The search concerns In2AsP (P-4m2) and asks which pressure brings its lattice parameter a to 4.286 Å, within 0.004 Å. The answer is obtained from PBE calculations in GPAW. Calculations are available only at 0, 1, 2 and 4 GPa.

The first run, at 1 GPa, gives 4.261 Å. The value obtained so far is too low. Since pressure usually shortens the lattice parameters, the next setting is 0 GPa, which gives 4.287 Å. This is within the tolerance of the target, and the search ends here. By interpolation between the runs, the exact target of 4.286 Å would correspond to about 0.04 GPa.